# Finding the biaxial strain in the (001) plane that gives Si2GeO6 (C222) a chosen mean nearest-neighbour distance

We want the biaxial strain in the (001) plane at which Si2GeO6 (C222) has a mean nearest-neighbour distance of 1.6243 Å, with a tolerance of 0.0005 Å. Each run is a rigid-ion Morse calculation in LAMMPS 22 Jul 2025. Only the following settings can be used in a run: 0, +1, +2 and +3 %.

At 0 %, the first run gives 1.6151 Å.
The next run uses +2 % and gives 1.6211 Å. This choice follows from two facts: the value so far is too low, and stretching a crystal usually moves its atoms apart.
A straight line through the last two runs reaches the target at about +3.1 %. The nearest available setting is +3 %, and it gives 1.6242 Å.
No further runs are needed, because this value is within the tolerance. In total, the search took three runs.